Tuning the density of Ag2Te (P2_1/c) through the biaxial strain in the (001) plane

Using PET-OMat-S in UPET, we search for the biaxial strain in the (001) plane that gives Ag2Te (P2_1/c) a density of 7.98 g/cm³, within 0.02 g/cm³. The choice is limited to 0, +1.5, +3 and +4.5 %, because runs were possible only at these settings.

We start at +3 %, which gives 7.89 g/cm³. Up to this point the value was too low. It is known that stretching a crystal usually lowers its density, so the search moved to 0 % and obtained 8.09 g/cm³. A linear estimate from the last two runs puts the target at about +1.6 %, so the next run is at +1.5 %, the nearest setting available. It gives 7.99 g/cm³. The difference from the target is within the tolerance, and the search was complete after three runs.